**Locating a required formation energy among crystals of four elements**

Find, among 10 crystals of four elements, one with a formation energy of −1.652 eV/atom within 0.100 eV/atom. Each candidate is calculated in turn with PBE in VASP.

Known beforehand is the mean atomic mass of every candidate:

```
candidate            mean atomic mass (u)
CoNi3Ag2Sn2 (Pm)                       86
AlGa3InAs5 (R3m)                       73
Zr2HfNb2O10 (R-3m)                     47
Sr2ZrP4C (C2/m)                        50
SmMnS2Br (Pnma)                        70
Li2Mg2Pb2O5 (P-3m1)                    51
SrMn4Cu4As4 (I4/m)                     66
Al2GaNi2Pt (Cmmm)                      73
CaSc2HfO6 (R32)                        40
HfTaNb2N4 (P2/m)                       75
```

Earlier results for crystals of four elements show that a higher mean atomic mass mostly goes with a higher formation energy. This guides the choice. Calculating CaSc2HfO6 first yields a formation energy of −3.255 eV/atom. Since the value is too low, SrMn4Cu4As4 follows, its mean atomic mass being higher at 66 u. It yields −0.206 eV/atom. A straight line through the last two results puts the target at a mean atomic mass of about 54 u. Of the crystals left, Li2Mg2Pb2O5 comes nearest (51 u), and it gives −1.706 eV/atom. This is the one looked for. It agrees with −1.652 eV/atom within the tolerance.